I am searching 12 crystals that contain aluminium for a maximum zone-centre phonon frequency without LO shift of 766 cm⁻¹, within 20 cm⁻¹, calculating one candidate at a time with PBEsol in the unnamed code.

From earlier calculations I already have the volume per atom of each candidate:

```json
[
  {"candidate": "BaHfAl2O6 (R32)", "volume per atom (Å³)": 10.7},
  {"candidate": "AlIn6Sb7 (R3)", "volume per atom (Å³)": 33.8},
  {"candidate": "AlInPt6 (P4/mmm)", "volume per atom (Å³)": 15.2},
  {"candidate": "ZrAl2PbO6 (R32)", "volume per atom (Å³)": 10.4},
  {"candidate": "Al6NiCuPt2 (P3m1)", "volume per atom (Å³)": 15.0},
  {"candidate": "Al2SbAs (P4/mmm)", "volume per atom (Å³)": 20.7},
  {"candidate": "AlSb (Cmcm)", "volume per atom (Å³)": 22.9},
  {"candidate": "AlN (wurtzite)", "volume per atom (Å³)": 10.5},
  {"candidate": "AlInIr6 (P4/mmm)", "volume per atom (Å³)": 14.6},
  {"candidate": "AlIn2P3 (Imm2)", "volume per atom (Å³)": 23.6},
  {"candidate": "AlP (P6_3/mmc)", "volume per atom (Å³)": 19.4},
  {"candidate": "Al2O3 (C2/m)", "volume per atom (Å³)": 9.4}
]
```

From what I have seen before for crystals that contain aluminium, the maximum zone-centre phonon frequency without LO shift tends to fall as the volume per atom rises. I pick candidates on that basis.

Candidate 1 is AlN. Result: 712 cm⁻¹.

Too low. I moved to Al2O3, whose volume per atom is smaller (9.4 Å³), and got 816 cm⁻¹.

The result is above the target, so I picked ZrAl2PbO6, with a larger volume per atom of 10.4 Å³. Result: 754 cm⁻¹.

That matches 766 cm⁻¹ within tolerance, so I have my crystal.